The aim is to find the biaxial strain in the (0001) plane at which ZrS2 (CdI2 type) has a mean nearest-neighbour distance of 2.5722 Å to within 0.0006 Å. Each run is a SevenNet-l3i5+D3(BJ) calculation in SevenNet 0.13.0. Calculations are available only at 0, +0.5, +1 and +1.5 %.

Starting from 0 % gives 2.5645 Å.

The search moves to +0.5 %, because the value is too low and stretching a crystal usually moves its atoms apart. The result there is 2.5682 Å.

By a linear estimate, the target lies at about +1.04 %. The next run uses +1 %, the nearest available, and gives 2.5718 Å.

That matches the target of 2.5722 Å within the tolerance, and the search stops here.